## Which of the films that contain gallium has the wanted ionisation energy

Target ionisation energy: 6.780 eV, within 0.070 eV. Candidates: 14 films that contain gallium. Calculated one by one, HSE06@PBE, GPAW 26.7.0. Geometry came from an earlier relaxation with PBEsol, not with the method used here. Below is the band gap for every candidate, taken from earlier calculations.

| candidate | crystal structure | film | band gap (eV) |
|---|---|---|---|
| Ga5Sb4As(100) | I-4 | 19.0 Å | 1.12 |
| GaInP2(110) | I-42d | 4.0 Å | 2.50 |
| Al5GaN6(10-10) | P31m | 14.1 Å | 4.24 |
| Ga2AsN(010) | Cm | 10.7 Å | 2.07 |
| AlGa3SbAs3(010) | Cm | 10.2 Å | 1.18 |
| GaAlAs2(11-20) | R3m | 6.0 Å | 0.82 |
| Ga2Se3(010) | – | 12 Å, Se at the surface | 2.15 |
| AlGaIn2O6(11-20) | R-3 | 7.9 Å | 2.94 |
| GaIn2P3(11-20) | P3m1 | 10.1 Å | 1.69 |
| AlGaAsP(11-20) | – | 8 Å, As at the surface | 1.73 |
| LiGaSeS(100) | Pmn2_1 | 9.7 Å | 2.95 |
| Y2AlGaN4(010) | Cm | 7.0 Å | 2.57 |
| Ga5InN6(10-10) | P31m | 4.9 Å | 2.34 |
| Ga2SeS2(010) | Cc | 9.8 Å | 2.52 |

For films that contain gallium, a larger band gap mostly goes with a higher ionisation energy. That is from earlier results. We use it to pick the next candidate.

1. Ga2SeS2(010) first. Result: 6.667 eV.
2. Too low a result points to a larger band gap, and Y2AlGaN4(010), at 2.57 eV, is calculated next, yielding 4.407 eV.
3. Y2AlGaN4(010) does not follow the rule. Other factors besides band gap matter. Going on. Under target, so larger band gap next. Candidate Al5GaN6(10-10), band gap 4.24 eV. Result: 6.771 eV.

So this crystal meets the target of 6.780 eV. Search finished after three runs.